This search uses PBEsol in SIESTA to find the biaxial strain in the (100) plane at which SnO2 (rutile) reaches a mean nearest-neighbour distance of 2.078 Å within 0.001 Å. Keep in mind that the search is limited to the settings -3.6, -2.4, -1.2 and 0 %, because runs can only be carried out at these.

To start, we try 0 %, which gives 2.082 Å. The result so far is too high. Since stretching a crystal usually moves its atoms apart, the next setting should lie on the side that corrects this, so we ran -1.2 %, which gave 2.078 Å. This result meets the target within the tolerance, so we stopped the search at this point.